Candidates: 16 crystals that contain arsenic. Target Young's modulus: 111.95 GPa, within 2.00 GPa. Method: LDA in GPAW, one candidate at a time.

Known values of the volume per atom, from earlier calculations, are as follows:

```
candidate	structure	volume per atom (Å³)
AlIn2SbAs2	P3m1	27.5
Al2AsP	Pmn2_1	21.2
In3As2P	C2	26.3
InAs	wurtzite	27.2
Si3As4	P-43m	20.7
Ge3As4	P-43m	22.1
AlGaSbAs	P3m1	25.0
WAs	I4_1md	15.7
Na2MgZnAs2	P-4m2	20.2
SrLiAs	P-6m2	22.7
AlIn2As2P	Cm	24.6
InAs	zinc blende	27.3
BaLiAs	P6_3/mmc	25.7
Al3AsP2	P3m1	20.8
In3SbAs2	I-4m2	29.2
GaIn2SbAs2	I-4m2	27.4
```

The choice is guided by earlier results for crystals that contain arsenic. There, a larger volume per atom usually means a lower Young's modulus. The search starts with AlIn2SbAs2. The result is 70.75 GPa. That is too low. The next candidate has a smaller volume per atom: AlIn2As2P, at 24.6 Å³. It gives 88.84 GPa. A straight line through the last two results points to a volume per atom of roughly 20.9 Å³. Among those left, Al3AsP2 is nearest with 20.8 Å³. Its result is 115.06 GPa. Linear estimate for the volume per atom: about 21.3 Å³. Nearest remaining candidate: Al2AsP, at 21.2 Å³. Result: 112.60 GPa. This crystal fits the requirement. No further candidates are needed.